Using PBE in Quantum ESPRESSO, we vary the strain along [001] under uniaxial stress for ZrTi3N4 (C2/m) until its uniaxial stress comes to -5.539 GPa, within 0.500 GPa. Keep in mind that runs can be done only at -1.5, -0.75, +0.75 and +1.5 %.

Our first run is at +0.75 %. It yields 2.659 GPa. The value so far is too high. Since more stretching needs more tensile stress, the next run uses -1.5 %, which gives -5.538 GPa. This is within the tolerance, so the search ends here.